Adjusting the share of O replaced by S to obtain a target volume per atom for Mg3ZnO4 (Cmmm)

To locate the share of O replaced by S giving a volume per atom of 17.720 Å³ (within 0.400 Å³) for Mg3ZnO4 (Cmmm), a series of BLYP+D3 calculations was run in SIESTA 5.4.2. The grid of settings comprised 0, 25, 50 and 100 % only.

A first calculation was made at 0 % and gave 9.619 Å³. A value that was too low came from the first run, which used an extreme setting. The remaining settings all lay on one side, so 50 % was taken next, with a result of 14.353 Å³. According to a linear estimate based on the last two runs, the target lay at about 86 %. The next run was therefore made at 100 %, giving 17.983 Å³. The value was within the tolerance, and the search was complete after three runs.